Matching a required ionisation energy within films with (11-20) faces

Among 10 films with (11-20) faces, which one has an ionisation energy of 5.662 eV to within 0.030 eV? I find out by calculating candidates one by one with PBEsol+D3, in GPAW. The structures used here had been relaxed beforehand with PBEsol, not with the method of the calculations themselves. From earlier calculations, the candidates have the band gaps shown here.

| candidate | crystal structure | film | band gap (eV) |
|---|---|---|---|
| Ga3SbAsP(11-20) | P3m1 | 8.1 Å | 0.87 |
| Ga2InP3(11-20) | P3m1 | 7.9 Å | 1.22 |
| Zn2Cd2TeS3(11-20) | P3m1 | 8.1 Å | 1.57 |
| Cd2HgTe2Se(11-20) | P3m1 | 9.0 Å | 1.06 |
| AlGaInAs3(11-20) | P3m1 | 4.1 Å | 1.66 |
| AlGaAsN(11-20) | P3m1 | 3.6 Å | 2.26 |
| AlGaPN(11-20) | P3m1 | 3.5 Å | 2.50 |
| MgZnNF(11-20) | P-6m2 | 7.0 Å | 1.43 |
| In2BAs3(11-20) | P3m1 | 4.0 Å | 1.43 |
| Al2InAsP2(11-20) | P3m1 | 10.0 Å | 0.92 |

In earlier results for films with (11-20) faces, crystals with a larger band gap mostly had a higher ionisation energy. I rely on this when picking the next candidate.

I start with MgZnNF(11-20) and obtain 4.590 eV. That is too low, so I turn to a crystal with a larger band gap: AlGaPN(11-20), whose band gap is 2.50 eV. It gives 5.676 eV. This is the crystal I was looking for.